Using PBEsol in VASP, runs at several settings of the pressure are made until the lattice parameter a of LaAlO3 (R-3c) lies within 0.005 Å of 5.252 Å. Calculations are available only at 0, 3, 6 and 12 GPa.

At 0 GPa, the first run yields 5.353 Å. Given that pressure usually shortens the lattice parameters and that the present value is too high, the next run uses 3 GPa. Its result is 5.326 Å. A straight line through the last two runs reaches the target at about 11.2 GPa. The nearest available setting is 12 GPa, which gives 5.254 Å. The result lies within the tolerance, so the search stops here.

Below, the runs described in this section are listed in the order of execution.

```
pressure (GPa),a (Å)
0,5.353
3,5.326
12,5.254
```